The task is to find which of 13 crystals of space group P3m1 has a Debye temperature of 856.42 K, within 30.00 K. We calculate the Debye temperature for one candidate at a time with PBEsol in the unnamed plane-wave code.

Here are the mean nearest-neighbour distances of the candidates, all from earlier calculations.

| candidate | mean nearest-neighbour distance (Å) |
|---|---|
| MgCd5Se3S3 | 2.54 |
| AlWC2 | 1.97 |
| Al2GaInSb4 | 2.68 |
| ZrHfNb2N4 | 2.20 |
| AlGaIn4As6 | 2.55 |
| V2WCN2 | 2.09 |
| Rb2KTa3O9 | 2.13 |
| Al4GaB7N12 | 1.62 |
| In2AuPd2 | 2.67 |
| Al5GaN6 | 1.90 |
| Nb4MoCN4 | 2.19 |
| AlWMoC | 2.31 |
| TiAl2Mo3C2 | 2.26 |

We can use a trend from earlier results here. For crystals of space group P3m1, those with a larger mean nearest-neighbour distance mostly have a lower Debye temperature.

First we calculate V2WCN2 and get 819.18 K. Since the result is too low, the next candidate should have a smaller mean nearest-neighbour distance. We take AlWC2 (1.97 Å) and get 414.18 K. The result for AlWC2 breaks the rule of thumb, a reminder that the mean nearest-neighbour distance is not the only factor. The search continues. We are below the target. The next crystal, Al4GaB7N12, has a smaller mean nearest-neighbour distance (1.62 Å) and gives 1117.15 K. Since the result is too high, the next candidate should have a larger mean nearest-neighbour distance. We take Al5GaN6 (1.90 Å) and get 837.77 K. Its value is close enough to 856.42 K, which makes it the crystal we wanted. The search took four runs.